Calculations with MACE-MPA-0 in MACE 0.3.16 are used to search 14 crystals of three elements for one whose mean nearest-neighbour distance comes to 1.9821 Å, allowing a deviation of 0.0300 Å, with one candidate calculated at a time. Each candidate's mean atomic mass is available beforehand and is given in the following table.

\begin{tabular}{lrr}
\hline
candidate & structure & mean atomic mass (u) \\
\hline
CaNi3C & Pm-3m & 45.63 \\
VMnP2 & P-3m1 & 41.96 \\
Li7SbO6 & R3 & 19.02 \\
Ga5As3N2 & C2 & 60.14 \\
Nb2VRe & P2/m & 105.74 \\
Cu2SeO5 & C2/m & 35.76 \\
Fe3Co2Ni7 & P2/m & 58.02 \\
TiSiO4 & I-4m2 & 23.32 \\
Ta3SiC4 & P-43m & 77.37 \\
Cs3CuF5 & P4/mbm & 61.92 \\
TaNbN2 & Pmma & 75.47 \\
HfTiO4 & P-42\_1m & 48.39 \\
NaPd2O3 & R-3m & 47.30 \\
CrHO2 & I4/m & 21.25 \\
\hline
\end{tabular}

For crystals of three elements, earlier results indicate that a higher mean atomic mass mostly comes with a larger mean nearest-neighbour distance. This relation is used to direct the search.

1. For the first candidate, Cu2SeO5, the result is 1.7751 Å.
2. With the value too low, the next choice is HfTiO4, which has a higher mean atomic mass of 48.39 u and gives 1.9876 Å.

This crystal is therefore the one that was sought, and the search ends here.